**Choice of strain along [001] under uniaxial stress for a target mean nearest-neighbour distance in Hf2Sn2SeS7 (Cm)**

The question is which strain along [001] under uniaxial stress gives Hf2Sn2SeS7 (Cm) a mean nearest-neighbour distance of 2.551 Å, allowing a deviation of 0.001 Å. I answer it with GPAW, at the PBEsol level. Calculations can be done at 0, +1, +2 and +3 % and at no other settings.

A first calculation at +3 % yields 2.554 Å. So far the result is too high. It is known that stretching a crystal usually moves its atoms apart. This points me to +2 %, and that run gives 2.551 Å. With this value inside the tolerance, the search is complete after two runs.